**A crystal of specified band gap from crystals of space group R3**

The 11 crystals of space group R3 are searched for a band gap of 3.48 eV, within 0.20 eV, by calculating one candidate at a time with PBEsol in SIESTA 5.4.2. All calculations use structures relaxed earlier with r2SCAN.

Already known for all candidates is the mean atomic mass:

| candidate | mean atomic mass (u) |
|---|---|
| TiCo2SnO6 | 38.04 |
| LuYAl2O6 | 41.38 |
| Pd4Se5S3 | 76.39 |
| Sc3GaO6 | 30.06 |
| AlGa3O6 | 33.21 |
| Zn2GeSnO6 | 41.81 |
| TaWMoP3 | 92.28 |
| GaIn3O6 | 51.02 |
| BaSrScNbO6 | 45.88 |
| ScMnFeBiO6 | 46.07 |
| Ta3Nb3AlPt | 130.45 |

The choice is guided by earlier results for crystals of space group R3: where the mean atomic mass is higher, the band gap is mostly smaller.

The search starts with Ta3Nb3AlPt, whose band gap comes out as 0.00 eV. To bring the value up, GaIn3O6 with a lower mean atomic mass (51.02 u) is calculated next: 1.25 eV. Too low, hence a lower mean atomic mass. Sc3GaO6, at 30.06 u, gives 4.21 eV. A linear estimate from the last two results places the target near a mean atomic mass of 35.23 u. The closest remaining candidate is AlGa3O6, at 33.21 u, giving 3.36 eV. This crystal meets the target 3.48 eV within the tolerance and ends the search after four runs.